We want to find the strain along [001] under uniaxial stress at which Ba2HfPbO6 (P4/mmm) has a uniaxial stress of -2.847 GPa, to within 0.600 GPa, using r2SCAN in VASP. The calculations can only be carried out at -2.4, -1.2, +1.2 and +2.4 %, so the answer has to come from among these settings.

Starting from +1.2 %, the result is 2.747 GPa. Our current value is too high. Physics points the way here: more stretching needs more tensile stress. Following that, we moved to -1.2 % and obtained -3.105 GPa. With that, the result sits within the tolerance of the target, and the search closes after two runs.